Among 12 crystals that contain selenium, one with a density of 5.78 g/cm³ is sought. The tolerance is 0.08 g/cm³. Candidates are calculated one after the other with r2SCAN in the unnamed plane-wave code. The mean atomic mass needs no calculation here. The known values are listed below.

| candidate | structure | mean atomic mass (u) |
|---|---|---|
| MnCd3Se4 | Pmm2 | 88.51 |
| SrCuSeF | P4/nmm | 62.28 |
| GeBiSbSe4 | I-4m2 | 102.75 |
| MgGa2TeSe3 | P1 | 75.47 |
| Pb4SeS3 | Pm-3m | 125.49 |
| Sr2SeSO6 | Pm | 38.23 |
| Al2GeSe | I-42d | 51.39 |
| Ga2CuAgTe2Se2 | C2 | 90.50 |
| Li2Sb2Se3S | Pm | 65.80 |
| Cu3PSe2S2 | C2 | 55.46 |
| Li2TaNbSe6 | R3 | 76.16 |
| Li2YSbSe4 | P2/m | 67.55 |

Earlier results for crystals that contain selenium show a trend. Those with a higher mean atomic mass mostly have a higher density. This guides the choice. The rule applies only to crystals that contain selenium.

The opening candidate is Al2GeSe, with a result of 3.60 g/cm³.

This lies below the target. The search moves to a higher mean atomic mass. The candidate is GeBiSbSe4 (102.75 u), and it gives 6.31 g/cm³.

A straight line through the last two results puts the target at a mean atomic mass of about 92.71 u. Of the remaining candidates, Ga2CuAgTe2Se2 comes nearest, at 90.50 u. It gives 5.76 g/cm³.

This is the crystal sought. The search is complete.